# Finding the share of Y replaced by Sc that gives YB2 (P6/mmm) a chosen lattice parameter a

This section looks for the share of Y replaced by Sc at which the lattice parameter a of YB2 (P6/mmm) comes to 3.2064 Å (to within 0.0070 Å). The calculations use PBEsol in VASP. Only the settings 0, 25, 50, 75 and 100 % are available for calculation.

At 100 %, the starting point, the result is 3.1275 Å. With the first run already at an end of the range and its value too low, there was just one direction left to go. Moving that way to 50 % gave 3.2042 Å. The result falls within the tolerance, so no further runs are needed. In all, two runs were made.